Selecting from crystals of space group P4/mmm by bulk modulus

Among 11 crystals of space group P4/mmm, we look for a bulk modulus of 161 GPa, within 10 GPa. The bulk modulus of each candidate is calculated in turn, with PBEsol in VASP. Earlier calculations provide the volume per atom for all candidates, listed here.

```
candidate  volume per atom (Å³)
GeSnTe2                   28.48
NbVC2                     10.01
K2NiCl4                   27.84
Ti2NiW                    14.38
GeSnSe2                   24.04
NbSF2                     19.19
GeSnS2                    21.47
TiZn2Ir                   14.12
PtRu                      14.12
TaAlPb2O6                 12.17
Nb2CN                     10.74
```

For crystals of space group P4/mmm, earlier results give a useful rule: the volume per atom and the bulk modulus mostly move in opposite directions, so a larger volume per atom points to a lower bulk modulus. We let this guide the search.

The search starts at GeSnSe2, and the bulk modulus we obtain is 61 GPa. To bring the result up, we pick a crystal with a smaller volume per atom, namely NbSF2 at 19.19 Å³. The calculation gives 110 GPa. We fell short, so next comes Ti2NiW, whose volume per atom of 14.38 Å³ is smaller. Its result is 184 GPa. After three runs, the search ends without a match. The results so far, together with the rule that guided the search, place the wanted crystal at a volume per atom between 14.38 Å³ and 19.19 Å³, but none of the untried candidates falls in that range. The closest result was that of Ti2NiW, at 184 GPa.